For InBPN (P3m1), the task is to find the biaxial strain in the (0001) plane at which the mean nearest-neighbour distance comes to 1.8117 Å, give or take 0.0009 Å. The runs were done with PET-MAD-S 1.6+D3(BJ) in UPET. One thing to be aware of is that the setting cannot be varied freely. Runs are possible at -2.4, -1.6, -0.8 and 0 % and at no other values.

At -2.4 %, the starting point, the result is 1.7948 Å. The current result is too low, and stretching a crystal usually moves its atoms apart. Putting those two together, the next setting to try was -1.6 %. It gave 1.8006 Å. From the last two runs, a linear estimate gives about -0.07 %. Taking the nearest available setting, 0 %, the result is 1.8119 Å. This is close enough to the target of 1.8117 Å, and the search ends after three runs.